Finding a crystal with a given elastic constant C13 among crystals of space group P4/mmm

The question here is which of 12 crystals of space group P4/mmm has an elastic constant C13 of 87.1 GPa, within 8.0 GPa. The elastic constant C13 is calculated with r2SCAN in GPAW, one candidate at a time. The volume per atom of each candidate is known from earlier calculations and is listed below.

| candidate | volume per atom (Å³) |
|---|---|
| HfTaSi2 | 18.0 |
| HfAl | 18.7 |
| RbTlH2 | 20.6 |
| VIr | 13.7 |
| HfTaC2 | 11.8 |
| LiSb | 21.7 |
| NaPb | 27.7 |
| NbCoRu2 | 13.7 |
| MnGa2 | 16.3 |
| MnIn2 | 22.5 |
| GeSnS2 | 22.1 |
| ZrAl | 19.2 |

For crystals of space group P4/mmm, earlier results suggest that a larger volume per atom usually comes with a lower elastic constant C13, and the search follows this.

1. First we calculate MnIn2, which gives 40.1 GPa.
2. The value lies below the target. The next candidate, ZrAl, has a smaller volume per atom of 19.2 Å³ and yields 82.1 GPa.

This is the crystal we were looking for, and the search ends here.